Search for a given elastic constant C12 in crystals that contain strontium

Target: an elastic constant C12 of 37.3 GPa, within 4.0 GPa, among 11 crystals that contain strontium. Candidates are computed in turn with PBEsol in VASP.

Earlier calculations already provide the formation energies of the candidates, shown here:

```
candidate         structure  formation energy (eV/atom)
SrHfSe3    cubic perovskite                       −1.42
SrRh2           cubic Laves                       −0.20
Sr2ZrSnO6             Fm-3m                       −2.86
SrTi2SnO6            P4/mmm                       −2.80
SrHf2PbO6            P4/mmm                       −3.05
SrBi2O6               P-31m                       −1.46
NaSrP                P4/nmm                       −0.62
Sr2HfTiO6              P4mm                       −3.37
BaSrHgAs2              P3m1                       −0.80
SrP2C                  R-3m                       −0.01
SrZnAsF              P4/nmm                       −1.91
```

Earlier results for crystals that contain strontium show that a higher formation energy mostly goes with a lower elastic constant C12, which guides the choice.

First candidate: SrTi2SnO6, with an elastic constant C12 of 114.9 GPa.

This is too high. The next candidate should have a higher formation energy. NaSrP, at −0.62 eV/atom, gives 1.7 GPa.

A straight line through the last two results puts the target at a formation energy of about −1.31 eV/atom. Of those left, SrHfSe3 comes nearest (−1.42 eV/atom) and gives 35.6 GPa.

This crystal is the one the search was looking for.